This search looks for the share of Zr replaced by Hf that brings the electronic permittivity of Zr3TiO8 (I-42m) to 5.724, within 0.020, using PBEsol in VASP 6.6.1. We can run at 0, 33.3, 66.7 and 100 %, nothing in between.

Starting at 0 %: 5.796. Result too high at the extreme setting used first. Only one side is left to try, starting with 33.3 %: 5.680. Neither 0 % nor 33.3 % is within the tolerance, although 5.724 falls between their results and no available setting lies between them. Best: 33.3 %, 5.680. Interpolating linearly gives about 21 %.